Target: an ionisation energy of 7.384 eV, within 0.100 eV. Candidates: 15 films that contain germanium. Method: PBE in VASP 6.6.1, one candidate at a time. The structures used here come from an earlier relaxation with PBEsol.

The following table gives the known band gap of the candidates. All values are from earlier calculations.

```
candidate	crystal structure	film	band gap (eV)
ScGe2SbTe5(010)	Cm	5.9 Å	0.99
Si2Ge3Sn(100)	I-4m2	8.1 Å, H-capped	0.85
Al2SiGeO7(010)	Cm	3.9 Å	1.17
Ge3Sn2Te3Se2(010)	Cm	6.3 Å	0.24
Si2GeC(100)	Pmn2_1	10.1 Å	0.30
SiGe3(11-20)	P3m1	7.9 Å, H-capped	1.43
Ge2Sn(11-20)	P3m1	8.5 Å, H-capped	0.75
CdGeP2(110)	I-42d	4.0 Å	1.27
TiGeO4(010)	Cmmm	9.6 Å	0.77
ZnGeP2(110)	I-42d	3.8 Å	1.31
Ge3Sn(11-20)	R3m	6.3 Å, H-capped	1.03
Ge2N2O(010)	Cmc2_1	8.7 Å	1.69
ZrGeO4(001)	I4_1/a	7.9 Å	3.95
GeSnTeSe(010)	Cm	6.3 Å	0.49
Si2Ge2H(010)	–	13 Å, H-capped, H at the surface	0.49
```

Among films that contain germanium, a larger band gap mostly goes with a higher ionisation energy. Earlier results show this, and the search uses it.

We start with ScGe2SbTe5(010). It gives 4.584 eV.

This falls short. The next candidate, ZrGeO4(001), has a larger band gap of 3.95 eV. Its result is 7.481 eV.

This crystal meets the target of 7.384 eV. The search ends here.